Screening crystals that contain tin for a target band gap

Here is how I searched 15 crystals that contain tin for a band gap of 5.195 eV, within 0.200 eV. The runs used HSE06@PBE in GPAW, one candidate at a time. The structures were relaxed with PBE before these calculations. The mean atomic mass is already known for every candidate. Here it is:

| candidate | mean atomic mass (u) |
|---|---|
| SnPbB12 (P4/mmm) | 32.55 |
| MgZn3Sn2Se3S3 (P31m) | 65.91 |
| BeCdSn2P4 (I-4) | 60.34 |
| CsSnI2Cl (Pmmm) | 108.17 |
| Zn2SiSnN4 (I-4) | 41.70 |
| Si3Ge2Sn (Imm2) | 58.04 |
| MgSnB2O6 (R-3) | 26.06 |
| MgSn4Te2Se3 (Cm) | 99.13 |
| RbKSn2O3 (R-3m) | 58.57 |
| HfSi2SnO8 (P1) | 40.11 |
| Al4CdSnO8 (F-43m) | 33.36 |
| ZrSn3O8 (I-42m) | 47.95 |
| CaZr2SnO6 (P4/mmm) | 43.72 |
| Cs4CaSn2PbBr12 (I4/mmm) | 98.76 |
| Rb2SnPbI6 (P4/mmm) | 125.82 |

For crystals that contain tin, earlier results show a clear trend. A higher mean atomic mass usually means a smaller band gap. So I picked candidates with that in mind. First up was Si3Ge2Sn. The result was 0.786 eV. The value was too low, so the next candidate needed a lower mean atomic mass. MgSnB2O6 has 26.06 u. Its result was 5.393 eV. This one fits, so I stopped here.